This search looks for the biaxial strain in the (0001) plane that brings the density of TiS2 (P-3m1) to 3.319 g/cm³. A deviation of up to 0.010 g/cm³ is accepted. All runs use PBE+D3(BJ) in VASP. Only the settings 0, +1, +2 and +3 % were available for the runs.

Run one is at 0 %, with a result of 3.458 g/cm³. The value obtained so far is too high. Since stretching a crystal usually lowers its density, the search moves to +2 %. This run gives 3.349 g/cm³.

The last two runs suggest, on a straight line, a setting of about +2.6 %. The closest available choice is +3 %, which gives 3.297 g/cm³. Neither +2 % nor +3 % gives a result within the tolerance. Their results lie on opposite sides of the target of 3.319 g/cm³. The closest value is 3.297 g/cm³, from +3 %. Linear interpolation between them gives approximately +2.6 %.

Each run mentioned so far appears in the table below. Rows follow the order in which the runs were made.

```
strain (%),density (g/cm³)
0,3.458
2,3.349
3,3.297
```